# Crystals that contain selenium: selection by band gap

Calculations with rSCAN in VASP are made for one candidate after another, to find which of 8 crystals that contain selenium has a band gap of 1.2 eV within 0.1 eV. The crystal structures had been relaxed beforehand with a different method, HSE06.

Known values of the mean atomic mass for the candidates are as follows.

```
candidate,mean atomic mass (u)
ZnCd2Se3 (I2_12_12_1),87.9
CdSe (P6_222),95.7
Ga2Ag2TeSe3 (C2),90.0
ZnAl4As4Se (R3m),55.2
In2Ag2TeSe3 (C2),101.2
Ge4Te3Se (Cm),94.0
Al2Ag2TeSe3 (C2),79.3
GeSe2 (I-42d),76.9
```

Among crystals that contain selenium, a higher mean atomic mass has in earlier results mostly gone with a smaller band gap. The search makes use of this. Starting with CdSe, the result is 0.5 eV. Since the result is too low, Al2Ag2TeSe3 is chosen next for its lower mean atomic mass of 79.3 u. The result is 1.6 eV. The last two results, joined by a straight line, point to a mean atomic mass near 85.3 u. The closest remaining candidate, ZnCd2Se3 (87.9 u), gives 0.6 eV. The search ends here without a match. On the results so far and the rule guiding the search, the sought crystal should have a mean atomic mass between 79.3 u and 87.9 u, but none of the untried candidates falls in that range. The nearest result was that of Al2Ag2TeSe3, at 1.6 eV.